## Exercise: tuning the mean nearest-neighbour distance of Ga3In4As5P2 (R3m) through the biaxial strain in the (0001) plane

The mean nearest-neighbour distance of Ga3In4As5P2 (R3m) depends on the biaxial strain in the (0001) plane. We look for the biaxial strain in the (0001) plane at which it equals 2.5169 Å, within 0.0020 Å. All runs use PBE in VASP. The allowed settings are -2.4, -1.2, 0, +1.2 and +2.4 %, and no others.

At +2.4 %, the calculation gives 2.5554 Å. We have a value that is too high. It is known that stretching a crystal usually moves its atoms apart. That points the search toward +1.2 %. With +1.2 % we obtain 2.5458 Å. A straight line through the last two runs reaches the target at about -2.4 %. The nearest available setting is -2.4 %. It gives 2.5164 Å. The value matches the target within the tolerance. The search is complete after three runs.